The task is to find, among 15 crystals that contain aluminium, a crystal whose effective hole mass is 0.93 mₑ within 0.03 mₑ. We use HSE06 in VASP and calculate one candidate after the other. We start from the band gap of each candidate, which earlier calculations provide. The values are collected below.

| candidate | structure | band gap (eV) |
|---|---|---|
| AlAuTe2 | I-42d | 1.1 |
| Mg2AlCuTe4 | I-42m | 2.5 |
| ZnAlPS | R3m | 3.0 |
| ZnAlSbSe | R3m | 1.0 |
| AlGa3Ag4S8 | C2 | 2.5 |
| AlAuS2 | R-3m | 2.5 |
| Al5InP6 | P3m1 | 2.1 |
| LaYAl2O6 | P4/mmm | 4.6 |
| AlGa3Ag4Se8 | C2 | 1.6 |
| LiMg2AlSe4 | I-42m | 3.9 |
| InAlSb2 | P3m1 | 1.1 |
| Al3GaTe2S4 | Cm | 2.9 |
| AlN | rock salt | 6.1 |
| AlHgSbSe | R3m | 0.5 |
| AlCd2CuTe4 | I-42m | 1.8 |

Among crystals that contain aluminium, earlier results show the effective hole mass mostly rising with the band gap: a larger band gap usually means a larger effective hole mass. This guides the search. We start with AlGa3Ag4S8. Its effective hole mass is 0.64 mₑ. That is too low, so the next candidate should have a larger band gap: LiMg2AlSe4, with 3.9 eV. It gives 0.67 mₑ. Too low. Next is LaYAl2O6, whose band gap is larger, at 4.6 eV. Its result is 0.94 mₑ. The result is within the tolerance, and this crystal is the one the search was after.